Target: a mean nearest-neighbour distance of 2.65 Å for MgCdS2 (Cm), within 0.02 Å. Calculations with PBEsol in the unnamed plane-wave code search over share of S replaced by Te. Runs can be made at 0, 25, 50, 75 and 100 % and at no other settings.

The first run, at 50 %, gives 2.56 Å. This is below the target. To find the direction, a second run follows at 25 %, giving 2.51 Å. A linear estimate from the last two runs puts the target near 95 %. The closest setting, 100 %, yields 2.79 Å. The results at 50 % and 100 % bracket the target. At 75 %, between them, the result is 2.64 Å. That meets the target: at 75 %, the result is 2.64 Å, against 2.65 Å, after four runs. By interpolation, about 76.7 % would give exactly 2.65 Å.